**Tuning the density of states near the Fermi level of WPI (P-6m2) by pressure**

The question is at which pressure the density of states near the Fermi level of WPI (P-6m2) reaches 0.484 states/eV per atom, within 0.005 states/eV per atom. Calculations with PBE+D3(BJ) in GPAW answer it. Runs are available only at 0, 2, 4 and 8 GPa.

The first run, at 8 GPa, gives 0.449 states/eV per atom.

The starting setting was the most extreme one available. Its value fell short of the target. Settings on the far side do not exist, so the search moved the other way. With 4 GPa, the value is 0.486 states/eV per atom.

This value lies close enough to the target of 0.484 states/eV per atom. The search is complete.